**Determination of the pressure at which TiGeO4 (P-4m2) attains a target lattice parameter a**

The question addressed was at which pressure the lattice parameter a of TiGeO4 (P-4m2) attains 3.314 Å, within 0.001 Å. It was answered by PBE calculations performed with GPAW. Only the settings 0, 2, 4 and 8 GPa can be used for the runs.

A first calculation was made at 0 GPa, yielding 3.323 Å. A value that is too high has been obtained up to this point. Since pressure usually shortens the lattice parameters, the setting 2 GPa is selected next, and the result is 3.319 Å. According to a straight line through the last two runs, the target lies at about 4.5 GPa. The closest setting available, 4 GPa, gave 3.314 Å. This lies within the tolerance, and the search is ended.